Pressure required for a target volume per atom of Sb (R-3m)

At which pressure does the volume per atom of Sb (R-3m) reach 28.105 Å³, within 0.100 Å³? Calculations with PBEsol in ABINIT 10.8.3 answer this. Settings other than 0, 1.5, 3 and 4.5 GPa are not available.

Starting at 0 GPa gives 29.802 Å³.
With the value too high and given that pressure lowers the volume per atom, the next run uses 3 GPa. It gives 28.076 Å³.
The result is within the tolerance, so the search stops here, after two runs.